The goal is a maximum zone-centre phonon frequency without LO shift of 255 cm⁻¹, with a tolerance of 7 cm⁻¹. We go through 12 crystals of the WC type one at a time and calculate the maximum zone-centre phonon frequency without LO shift with PBEsol in the unnamed plane-wave code. Earlier calculations provide the following values of the volume per atom for the candidates.

| candidate | volume per atom (Å³) |
|---|---|
| CdPd | 16.7 |
| GaAg | 16.5 |
| CoAg | 13.8 |
| CoPt | 13.1 |
| ZrTe | 23.3 |
| LaLu | 31.1 |
| TiSe | 16.5 |
| CuRu | 12.6 |
| TaC | 11.3 |
| ZnPt | 14.3 |
| CuAg | 14.2 |
| AgSb | 22.1 |

Earlier results for crystals of the WC type show that those with a larger volume per atom mostly have a lower maximum zone-centre phonon frequency without LO shift. This guides the choice of the next candidate.

We start with CdPd, which gives 204 cm⁻¹. Since the value is too low, the next choice is CoAg, with a smaller volume per atom of 13.8 Å³. The calculation returns 230 cm⁻¹. To bring the result up toward the target, we choose a smaller volume per atom: CuRu with 12.6 Å³, giving 263 cm⁻¹. From a straight line through the two latest points, the target lies at a volume per atom of about 12.9 Å³. Among the rest, CoPt with 13.1 Å³ is closest. It returns 259 cm⁻¹. That identifies the crystal in question, which ends the search after four runs.